At which strain along a shortest lattice vector under uniaxial stress does the band gap of MgSnS2 (single layer) reach 2.148 eV, within 0.004 eV? We answer this with HSE06@PBE calculations in GPAW. Structures used here come from earlier relaxations with r2SCAN. We can run the calculation at 0, +1, +2 and +4 %, but not at any other setting.

The first run, at 0 %, gives 2.238 eV. Run one was made at the edge of the available settings. Its value was too high, which leaves settings on one side only. Setting +1 % comes next and gives 2.218 eV.

A straight line through the last two runs reaches the target at about +4.5 %. The nearest available setting is +4 %, which gives 2.150 eV. The result is close enough to 2.148 eV, and no further runs are needed.